This part looks for the biaxial strain in the (0001) plane that gives Zr2TaNb2N5 (R3m) a volume per atom of 10.77 Å³, within 0.01 Å³. All runs use PBEsol in VASP. We can only run the calculation at -2.25, -1.5, -0.75 and 0 %.

Our first run is at 0 % and gives 10.98 Å³. The value so far is too high. Since stretching a crystal usually gives it more volume, the next setting to try is -1.5 %, which gave 10.84 Å³. The linear estimate from the last two runs is about -2.25 %. The nearest setting we can use is -2.25 %, and it gives 10.77 Å³. That falls within the tolerance, which finishes the search after three runs.

To keep things easy to follow, all runs are collected below in the order they were done.

| strain (%) | volume per atom (Å³) |
|---|---|
| 0 | 10.98 |
| -1.5 | 10.84 |
| -2.25 | 10.77 |